# Finding the thickness of a film with (010) faces at which PbF2 (Pnma) reaches a target band gap

Using PBEsol in Quantum ESPRESSO 7.5, we search for the thickness of a film with (010) faces at which the band gap of PbF2 (Pnma) equals 4.60 eV to within 0.02 eV. We should keep in mind that runs are possible only at 3.9, 5.8, 7.7 and 9.6 Å.

At 7.7 Å, the first calculation gives a value of 4.39 eV.

Since the result is too low and one point does not reveal the direction, we try 9.6 Å next and obtain 4.18 eV.

Having gone the wrong way with the last step, we now run at 5.8 Å, on the other side, and obtain 4.40 eV.

We are moving in the right direction but have not gone far enough. Continuing to 3.9 Å, we obtain 4.60 eV.

This meets the target of 4.60 eV within the tolerance, which brings the search to an end.